To find the strain along [001] under uniaxial stress that gives Ba2LaTlCu2O7 (Pmm2) a volume per atom of 15.402 Å³ (within 0.005 Å³), I ran a series of MACE-MPA-0 calculations in MACE 0.3.16. The set of settings is fixed at -0.5, 0, +0.5 and +1 %, and runs outside that set are not possible.

Starting at 0 %, the calculation gives 15.436 Å³. The value so far is too high. Since stretching a crystal usually gives it more volume, the next setting to try is -0.5 %, which gives 15.404 Å³. That falls within the tolerance around the target, which ends the search.